**The share of Si replaced by Pb required for a given volume per atom of HfNiSi (half-Heusler)**

This entry determines the share of Si replaced by Pb at which HfNiSi (half-Heusler) attains a volume per atom of 19.108 Å³, within a tolerance of 0.200 Å³. The calculations use PBEsol and were run in Quantum ESPRESSO. The available settings are restricted to 0, 25, 50, 75 and 100 %, and no intermediate values can be computed.

The initial run is made at 0 %. It gives 15.759 Å³. The first run used a setting at one end of the available range, and its result was too low. Only settings on one side therefore remain, and the next run uses 50 %, which gives 17.475 Å³. Drawing a straight line through the two most recent results, one expects the target at roughly 98 %. At 100 %, the nearest setting to this, the value is 19.214 Å³. It agrees with the target of 19.108 Å³ within the tolerance, which concludes the search.